Our search covers 8 crystals of space group Amm2 that contain phosphorus. The target is a band gap of 1.49 eV with a tolerance of 0.04 eV. Each step is one calculation with revPBE+D3(BJ) in GPAW. The crystal structures were relaxed beforehand with PBE, a different method from the one used for these values.

We start from what is known. The following table lists the mean atomic mass of each candidate.

| candidate | mean atomic mass (u) |
|---|---|
| Al2B2AsP3 | 30.4 |
| In4AsP3 | 78.4 |
| Ga3InAsP3 | 61.5 |
| Al2In2AsP3 | 56.4 |
| Al2Sb2AsP3 | 58.2 |
| Ga2In2AsP3 | 67.1 |
| Al2Ga2AsP3 | 45.2 |
| Ga4AsP3 | 55.8 |

For crystals of space group Amm2 that contain phosphorus, earlier results suggest a pattern. Where the mean atomic mass is higher, the band gap is mostly smaller. We let this guide the search.

We begin with In4AsP3. Its band gap comes out as 0.23 eV. That is too low, so next we pick a crystal with a lower mean atomic mass: Al2Ga2AsP3, at 45.2 u. It gives 1.50 eV. This is within the tolerance of the target, so this crystal is the one we were looking for.